**Looking through crystals that contain tungsten for the right longitudinal speed of sound**

Among 12 crystals that contain tungsten, we looked for a crystal whose longitudinal speed of sound came to 4.82 km/s, to within 0.06 km/s, running EAM in LAMMPS 22 Jul 2025 for one candidate at a time.

The table below gave the volume per atom for every candidate, taken from earlier calculations.

| candidate | volume per atom (Å³) |
|---|---|
| Ta3WMo2 (P4/mmm) | 16.735 |
| ReW3 (P2/m) | 15.105 |
| Ti2NiW (P4/mmm) | 15.592 |
| Ta3W (Fm-3m) | 17.339 |
| TaW (Imma) | 16.835 |
| TaW3 (P4_2/mmc) | 17.065 |
| CoW7 (Im-3m) | 15.557 |
| W3Mo (Fm-3m) | 15.895 |
| Fe7W (Im-3m) | 12.089 |
| AlW2Mo (Imm2) | 16.323 |
| Pd7W (Fm-3m) | 15.225 |
| TaW3Mo2 (Amm2) | 16.106 |

The choice was guided by earlier results for crystals that contain tungsten, where those with a larger volume per atom mostly had a lower longitudinal speed of sound. We started with Fe7W, which gave 5.78 km/s. Since the result was above the target, we moved to a larger volume per atom and took ReW3 (15.105 Å³), which gave 5.95 km/s. This time the rule of thumb failed. ReW3 took us further from the target, so the volume per atom was not all that counted. We kept going. With the result above the target, we chose Ta3W, which had a larger volume per atom at 17.339 Å³, and got 4.34 km/s. The linear estimate from the last two results gave a volume per atom of about 16.673 Å³ for the target. Nearest among the rest was Ta3WMo2, at 16.735 Å³, with a result of 4.79 km/s. That matched 4.82 km/s, which made this the crystal we had been after.